# Crystals of space group R3m: search for a crystal with the required band gap

Among 9 crystals of space group R3m, a crystal with a band gap of 1.21 eV (tolerance 0.05 eV) was sought. Each candidate was calculated in turn with HSE06 in VASP 6.6.1. The crystal structures had been relaxed with LDA beforehand.

The table below gives the known mean atomic mass for every candidate.

| candidate | mean atomic mass (u) |
|---|---|
| InGaZnO4 | 44.8 |
| Al3Ga2Sb5 | 82.9 |
| AlBAs2 | 46.9 |
| Cd2Sn2Se3S | 91.4 |
| Al3GaAsP3 | 39.8 |
| AlGaSbAs | 73.3 |
| SiGe3 | 61.5 |
| Al3Ga2As5 | 59.5 |
| Al3Ga2P5 | 37.5 |

Among crystals of space group R3m, earlier data showed mean atomic mass and band gap mostly moving in opposite directions: a higher mean atomic mass usually meant a smaller band gap. Candidates were picked accordingly. Run one was done for Al3GaAsP3 and gave 2.04 eV. Since the value exceeded the target, Al3Ga2As5 was chosen for its higher mean atomic mass of 59.5 u. The result was 1.98 eV. With the result too high, the search moved to a higher mean atomic mass: AlGaSbAs (73.3 u), which gave 1.23 eV. The result met the target of 1.21 eV within the tolerance, so this was the crystal being sought.